Which biaxial strain in the (0001) plane gives Cd4Te2SeS (P3m1) a volume per atom of 31.968 Å³, within 0.060 Å³? To find out, we calculate the volume per atom with PBE in GPAW at several settings. The choice is restricted to -1.5, -0.75, 0, +0.75 and +1.5 %, since these are the only settings at which a run can be made.

The search opens with a run at 0 %, which gives 31.663 Å³. So far the value is too low. Physics gives a clear hint here: stretching a crystal usually gives it more volume. Following that hint, we move to +0.75 % and obtain 31.947 Å³. This is within the tolerance, and the search ends here after two runs.